At what thickness of a film with (100) faces does IrSbS (Pmn2_1) reach a surface energy of 1.442 J/m², within 0.005 J/m²? To find out, I run calculations with PET-OMAD-S in UPET. The calculations can be set up at 3.8, 5.8, 7.7 and 9.6 Å, and at no other settings.

The run at 7.7 Å comes out at 1.432 J/m².

The result lies below the target, and the direction is not yet known. A run at 3.8 Å gives 0.994 J/m².

The last step went the wrong way, so the next run is at 9.6 Å, on the other side. It gives 1.445 J/m².

This meets the target of 1.442 J/m² within the tolerance, which ends the search.